Biaxial strain in the (001) plane needed for a given volume per atom in Mg2Zn3O5 (Cm)

Goal: find the biaxial strain in the (001) plane at which the volume per atom of Mg2Zn3O5 (Cm) reaches 11.62 Å³, within 0.02 Å³. Calculations with PBEsol in VASP 6.6.1. Only -2.4, -1.2, 0, +1.2 and +2.4 % are open for calculation.

The starting run, at 0 %, yields 11.85 Å³.

As stretching a crystal usually gives it more volume, a value that is too high calls for a step toward −2.4 %. That run gives 11.63 Å³. That meets the target of 11.62 Å³ within tolerance. Search closed after two runs.